Using the unnamed code and r2SCAN, a series of runs was performed on MgAlGaSe4 (I-4) to locate the pressure at which its effective hole mass equals 0.73 mₑ within 0.01 mₑ. Runs can be carried out at 0, 1, 2 and 4 GPa and at no other settings.

Starting at 0 GPa, the calculation returns 0.66 mₑ. The value from the first run, taken at an end of the range, was too low. Since the search cannot go further in that direction, it proceeds to 2 GPa, where the value is 0.75 mₑ.

With the target bracketed by 0 GPa and 2 GPa, a run at 1 GPa, between the two, gives 0.69 mₑ. Between the adjacent settings 1 GPa and 2 GPa, the results bracket the target of 0.73 mₑ, yet both lie outside the tolerance. The best available choice is therefore 2 GPa, which gives 0.75 mₑ. By linear interpolation, the target corresponds to about 1.7 GPa.